# Finding the pressure that gives NaLi2TiCuSe4 (P-42m) a target mean nearest-neighbour distance

At which pressure does the mean nearest-neighbour distance of NaLi2TiCuSe4 (P-42m) reach 2.4951 Å, within 0.0030 Å? We answer this with PBE calculations in GPAW 26.7.0. Keep in mind that runs are possible only at 0, 1, 2 and 4 GPa.

We start at 2 GPa and obtain 2.4790 Å. So far the result is too low. We know that pressure usually brings the atoms closer together, and this tells us which side to move to. The next setting is 0 GPa, and it gives 2.5138 Å. From the last two runs, a straight line suggests 1.1 GPa. We take the nearest available setting, 1 GPa, and obtain 2.4951 Å. That is within the tolerance, and the search ends here.